This section describes how I searched 9 crystals that contain yttrium for a formation energy of -1.9950 eV/atom (within 0.0300 eV/atom), computing the formation energy for each candidate in turn with PBEsol in the unnamed code. The table below gives the known mean atomic mass for every candidate.

```
candidate   structure  mean atomic mass (u)
Y3AlO           Pm-3m                  61.9
YSc4N5           I4/m                  33.9
LuY3Ni4Sb4      P-43m                  97.0
YTlAgAuO4       P-6m2                  82.8
YSc4GaN6         Cmmm                  35.2
KY2CuS4          Cmcm                  51.1
Y2Sc3N5          Immm                  38.3
Y2TaNbO8           P1                  48.3
Y2TaAs3O         Immm                  85.6
```

In earlier results for crystals that contain yttrium, the ones whose mean atomic mass is higher mostly have a formation energy that is higher. This trend, which I apply only within crystals that contain yttrium, guided the choice.

1. The first candidate is KY2CuS4, whose formation energy comes out as -1.7344 eV/atom.
2. The value is above the target. Moving to a lower mean atomic mass, I calculated Y2Sc3N5, whose mean atomic mass is 38.3 u, and found -1.9242 eV/atom.
3. Because this is too high, I picked YSc4GaN6 next, with a lower mean atomic mass (35.2 u). The calculation yields -1.6167 eV/atom.
4. The result of YSc4GaN6 departs from the expected trend and moves away from the target, so more than the mean atomic mass is involved. The search went on. To bring the result down, I turned to YSc4N5, which has a lower mean atomic mass of 33.9 u. Its result is -1.9812 eV/atom.

That is within the tolerance of the target, and I stopped the search at this crystal.